# A search over biaxial strain in the (001) plane for a chosen volume per atom of Si3Ge2SnN8 (Pm)

The aim was to find the biaxial strain in the (001) plane at which the volume per atom of Si3Ge2SnN8 (Pm) reached 12.39 Å³, within 0.04 Å³. This was done with MACE-MPA-0 calculations in MACE 0.3.16. The calculations were restricted to the settings -2.4, -1.2, 0, +1.2 and +2.4 %, and no other values were accessible.

The first value obtained, at 0 %, was 12.18 Å³. The result up to this point had been too low. As stretching a crystal usually gives it more volume, +2.4 % lay on the side that should correct this, and it gave 12.52 Å³. A straight line through the last two runs reached the target at about +1.5 %. The nearest available setting was +1.2 %, which gave 12.36 Å³. This met the target within the tolerance, which concluded the search.